Searching crystals with the wurtzite structure for a target maximum zone-centre phonon frequency without LO shift

Which of 9 crystals with the wurtzite structure has a maximum zone-centre phonon frequency without LO shift of 332.6 cm⁻¹, within 8.0 cm⁻¹? We calculate the maximum zone-centre phonon frequency without LO shift for one candidate at a time, using PBE in GPAW. The table below lists the bulk modulus of each candidate. These values come from earlier calculations.

```
candidate	bulk modulus (GPa)
MgTe	34.32
SiGe	74.76
CuBr	42.39
CuCl	48.57
CdTe	35.66
CuI	38.15
GaSb	45.96
InAs	49.49
GaAs	61.16
```

Earlier results for crystals with the wurtzite structure show a trend. Those with a higher bulk modulus mostly have a higher maximum zone-centre phonon frequency without LO shift. I used this to choose the next candidate.

Our first candidate is CuCl, with a calculated maximum zone-centre phonon frequency without LO shift of 247.0 cm⁻¹. This is too low. So we pick a crystal with a higher bulk modulus: GaAs, with 61.16 GPa. It gives 258.0 cm⁻¹. Since the result is too low, we look for a higher bulk modulus. SiGe has 74.76 GPa. Its result is 398.6 cm⁻¹. After three runs, the search did not find the wanted crystal. Its bulk modulus should lie between 61.16 GPa and 74.76 GPa, given the search rule and the results so far. We have no untried candidate with a bulk modulus in that range. Of the crystals we tried, SiGe came closest, with 398.6 cm⁻¹.